At what pressure does the volume per atom of K2ReCl2F4 (P4/mmm) come to 17.54 Å³, within 0.20 Å³? To find out, we ran PBE calculations in GPAW at several settings. Because runs can only be done at 0, 1.5, 3, 4.5 and 6 GPa, the question has to be settled at one of these settings.

The first run, at 0 GPa, gives 22.40 Å³.

Our current value is too high. Physics points the way here: pressure lowers the volume per atom. Following that, we moved to 3 GPa and obtained 19.11 Å³.

A straight line through the last two runs reaches the target at about 4.4 GPa. The nearest available setting is 4.5 GPa, and it gives 18.21 Å³.

From a straight line through the previous two points, the target should lie at roughly 5.6 GPa. Running at the nearest setting, 6 GPa, gives 17.47 Å³.

With that, the result sits within the tolerance of the target, and the search closes after four runs.